Here 10 crystals that contain strontium are searched for a mean nearest-neighbour distance of 2.04 Å, within 0.03 Å, with one candidate at a time calculated by PW91 in VASP 6.6.1.

The table below lists the mean atomic mass, already known, for each candidate.

```
candidate	mean atomic mass (u)
SrTiO3 (cubic perovskite)	37
SrAl2B2S7 (R32)	32
SrF2 (fluorite)	42
SrCaOsH6 (F-43m)	36
SrAl2B2Se7 (R32)	60
Sr2LaRuO6 (R-3)	51
SrBr2 (fluorite)	82
Sr2TiNbS6 (P4/mmm)	51
SrAl2B2O7 (R32)	23
SrCaCu2O4 (I4/mmm)	40
```

Among crystals that contain strontium, a higher mean atomic mass has mostly gone with a larger mean nearest-neighbour distance in earlier results, and this guides the search.

The search starts with SrCaOsH6, which gives 1.94 Å. That is too low, so a crystal with a higher mean atomic mass comes next: SrF2, whose mean atomic mass is 42 u. It gives 2.53 Å. Linear estimation from the last two results suggests a mean atomic mass of about 37 u. Nearest among those left is SrTiO3, with 37 u, which gives 2.13 Å. The search ends here without a suitable crystal. Its guiding rule, applied to the results obtained so far, points to a mean atomic mass between 36 u and 37 u, yet no remaining candidate lies in this interval. Closest was SrTiO3, with 2.13 Å.